The density of Mn3NiN (Pm-3m) depends on the strain along [001] under uniaxial stress. We look for the strain along [001] under uniaxial stress at which it equals 7.547 g/cm³, within 0.008 g/cm³. All runs use PBEsol in VASP. The allowed settings are -1.5, -0.75, 0, +0.75 and +1.5 %, and no others.

A first calculation at 0 % yields 7.614 g/cm³.
We have a value that is too high. It is known that stretching a crystal usually lowers its density. That points the search toward +1.5 %. With +1.5 % we obtain 7.547 g/cm³.
The result agrees with the target 7.547 g/cm³ within the tolerance. We stop after two runs.